The question is which pressure gives CoCuAg (Imm2) a Fermi velocity of 2.25 ×10⁵ m/s, with a tolerance of 0.01 ×10⁵ m/s. PBEsol calculations in VASP settle it. Only the settings 0, 3, 6 and 9 GPa are available for calculation, and no values in between can be run.

Starting at 6 GPa, the result is 2.30 ×10⁵ m/s. Too high, but the direction is not yet clear from a single run. A second run at 9 GPa gives 2.33 ×10⁵ m/s. Drawing a straight line through the last two results puts the target near 1.0 GPa. The run at 0 GPa, the nearest setting, gives 2.25 ×10⁵ m/s. That result is within the tolerance, and the search stops after three runs.